Finding the pressure at which Se2C (rutile) reaches a set band gap

I want the pressure that brings the band gap of Se2C (rutile) to 1.42 eV, within 0.06 eV, and I find it through rVV10 calculations in Quantum ESPRESSO. Only the following settings can be used for a run: 0, 1.5, 3, 4.5 and 6 GPa.

The first run, at 0 GPa, gives 1.90 eV.
Because the first run, at the end of the range, gave a value that was too high, I could only move in one direction. I chose 3 GPa and obtained 1.16 eV.
From the last two runs, a linear estimate gives roughly 1.9 GPa. I use 1.5 GPa, as close as the settings allow, and get 1.43 eV.
That is within the tolerance, so the search stops here.